## Searching crystals that contain aluminium for a given mean nearest-neighbour distance

This search looks for a crystal with a mean nearest-neighbour distance of 1.959 Å, within 0.030 Å, among 11 crystals that contain aluminium. The mean nearest-neighbour distance is calculated with AM05 in Quantum ESPRESSO 7.5, one candidate at a time.

The following table lists the mean atomic mass of the candidates, which is already known.

| candidate | structure | mean atomic mass (u) |
|---|---|---|
| Al4As3P | P-4m2 | 45.46 |
| Al3CoRu2 | P-3m1 | 57.00 |
| Al2CuAg | P-6m2 | 56.34 |
| Zr3Al | Cu3Au type | 75.16 |
| Li2AlPd | F-43m | 36.82 |
| Y2ScAlO6 | P-6m2 | 34.57 |
| Al2CuAg | P-3m1 | 56.34 |
| LiAlO2 | R-3m | 16.48 |
| ZnAl3 | Cu3Au type | 36.58 |
| YAlO3 | I4/mcm | 32.78 |
| AlAs | zinc blende | 50.95 |

Earlier results for crystals that contain aluminium show that those with a higher mean atomic mass mostly have a larger mean nearest-neighbour distance. This guides the choice of candidates.

1. The search begins with Li2AlPd, which gives a mean nearest-neighbour distance of 2.616 Å.
2. This result is too high. The next candidate therefore has a lower mean atomic mass. It is LiAlO2, with a mean atomic mass of 16.48 u. Its result is 1.969 Å.

This crystal is the one that was looked for. The search ends here.